The mean nearest-neighbour distance of In2B2AsP3 (Pmm2) as a function of biaxial strain in the (100) plane

For In2B2AsP3 (Pmm2), the biaxial strain in the (100) plane is sought at which the mean nearest-neighbour distance comes to 2.172 Å, with a tolerance of 0.001 Å. Each run uses PBEsol as implemented in VASP. The available runs are restricted to the settings -1.5, -0.75, 0, +0.75 and +1.5 %.

At −1.5 %, the first run yields 2.156 Å.

The last value was too low. Because stretching a crystal usually moves its atoms apart, the search continued at −0.75 %, where the value is 2.164 Å.

From the last two runs, a linear estimate puts the target at approximately 0.00 %. The next run is therefore at 0 %, the nearest setting available, and gives 2.172 Å.

The value is within the tolerance of the target, so the search stops here, after three runs in total.